## Films with (010) faces: locating a crystal with a chosen ionisation energy

This search covers 10 films with (010) faces. We seek an ionisation energy of 5.803 eV within 0.100 eV. Each candidate is calculated in turn with PBE in VASP 6.6.1.

Earlier calculations give the band gap of each candidate:

```
candidate	crystal structure	film	band gap (eV)
MgSiSb2(010)	Pna2_1	9.0 Å	0.815
Ca2PbO4(010)	Pbam	14.9 Å	1.529
GaCuSeS(010)	Cc	7.8 Å	1.163
PbCO3(010)	Pnma	10.5 Å	3.437
TiO2(010)	Pbca	13.9 Å	2.260
GeSnO4(010)	P2_12_12	5.1 Å	0.848
Sc2GaN3(010)	Immm	6.8 Å	1.001
Mg4CdO5(010)	Immm	8.8 Å	2.107
GaInS3(010)	Cm	5.8 Å	1.915
ScAlIn2N4(010)	Cm	6.9 Å	1.233
```

In earlier results for films with (010) faces, a higher ionisation energy mostly comes with a larger band gap. Candidates are chosen with this in mind.

First, TiO2(010): the ionisation energy is 7.741 eV. Too high, so a crystal with a smaller band gap is tried: GeSnO4(010), at 0.848 eV, which gives 7.401 eV. This is too high, so a crystal with a smaller band gap is next: MgSiSb2(010), with 0.815 eV. It gives 4.910 eV. We report a negative result. Based on the data and the selection rule, the sought crystal should have a band gap from 0.815 eV to 0.848 eV. The remaining candidates all lie outside this interval. MgSiSb2(010) came closest, with 4.910 eV.